Here we search for the biaxial strain in the (010) plane that brings the density of Ga5InAs5P (Cm) to 4.94 g/cm³, to within 0.02 g/cm³. Each trial is a calculation with PBE in VASP 6.6.1. Only -1.5, 0, +1.5 and +3 % are available as settings for the runs, and any answer must be chosen from among them.

Our first calculation, at 0 %, yields 4.98 g/cm³. Because the current value is too high, we need to push it the other way. Here a basic physical fact helps: stretching a crystal usually lowers its density. Following it, we choose +1.5 % and obtain 4.87 g/cm³. Here the search ends without a match. The settings 0 % and +1.5 % sit next to each other, and the target 4.94 g/cm³ falls between their results, but both miss it by more than the tolerance allows. The nearest is 0 %, which gives 4.98 g/cm³, and drawing a straight line between the two results suggests the target would be met at about +0.5 %.